### Si4SnC5 (P3m1): adjusting the biaxial strain in the (0001) plane to reach a given minimum direct gap

The task is to find the biaxial strain in the (0001) plane at which Si4SnC5 (P3m1) has a minimum direct gap of 1.87 eV, to within 0.02 eV, using calculations with PBE in FLEUR. The set of possible settings is fixed: runs can be made at -3.6, -2.4, -1.2 and 0 %, but not at any other value.

At 0 %, where we start, the calculation gives 2.24 eV.

Since the first run already sat at an end of the range and came out too high, the search can only move the other way. −2.4 % gives 2.09 eV.

The last step went in the right direction but not far enough, so we go on to −3.6 %, which gives 1.86 eV.

Since the value now falls within the tolerance, no further runs are needed, and the search finishes after three runs.

Interpolated between the runs, the setting for exactly 1.87 eV comes out at around −3.55 %.

The table below lists every run described above, in the order in which it was carried out.

```
strain (%)	minimum direct gap (eV)
0	2.24
-2.4	2.09
-3.6	1.86
```